Among 10 crystals that contain arsenic, one with a band gap of 4.38 eV, within 0.10 eV, was sought. Candidates were calculated one after another with HSE06@PBE, using GPAW. All crystals were taken in structures that had already been relaxed with PBE.

For all candidates, the mean atomic mass was known beforehand:

| candidate | structure | mean atomic mass (u) |
|---|---|---|
| Al3GaAs2P2 | Fmm2 | 45 |
| Al5Sb2As2P | C2 | 56 |
| In6AsP5 | R3 | 77 |
| CaMgAsI | Pmm2 | 67 |
| AlBAs2 | R3m | 47 |
| SrCa3LiGaAs4 | Cm | 58 |
| Al2AsP | R3m | 40 |
| Al3As2PO12 | C2 | 25 |
| In5AsP4 | Imm2 | 77 |
| AuAsO4 | C2/c | 56 |

The search was guided by a trend seen earlier for crystals that contain arsenic: where the mean atomic mass was higher, the band gap was mostly smaller. The search began with SrCa3LiGaAs4, which gave 0.70 eV. Too low. The search moved to a lower mean atomic mass and chose Al3As2PO12, at 25 u, which gave 6.04 eV. A straight line through the last two results put the target at a mean atomic mass of about 35 u. Of the remaining candidates, Al2AsP came nearest, at 40 u, and it gave 2.10 eV. After three runs, the search ended without a match. The results so far and the rule that guided the search placed the mean atomic mass of the wanted crystal between 25 u and 40 u, but none of the untried candidates fell in that range. The closest result was that of Al3As2PO12, at 6.04 eV.